## Finding the strain along [1-100] under uniaxial stress that gives WSeS (P-3m1) a target volume per atom

Here we search for the strain along [1-100] under uniaxial stress that brings the volume per atom of WSeS (P-3m1) to 18.61 Å³ within 0.02 Å³, using PBE+D3(BJ) in VASP. We can only run the calculation at the following settings: -1.2, 0, +1.2 and +2.4 %.

We begin with +2.4 %, which gives 18.90 Å³.

The current value is too high, and since stretching a crystal usually gives it more volume, we choose 0 % for the next run. It yields 18.60 Å³. This is close enough to 18.61 Å³, so the search is complete after two runs.